The question here is at which biaxial strain in the (001) plane the volume per atom of GeC (zinc blende) reaches 12.15 Å³, within 0.02 Å³. Calculations with LDA in SIESTA are used to answer it. Only the settings 0, +1, +2 and +3 % were available for the runs.

At 0 %, the first run yields 11.84 Å³.

It is known that stretching a crystal usually gives it more volume. With the present value too low, the next run therefore uses +1 %, which yields 12.00 Å³.

From a straight line through the last two points, about +1.9 % should reach the target. Running at the nearest setting, +2 %, gives 12.15 Å³.

Here the tolerance is met, and the search stops after three runs in total.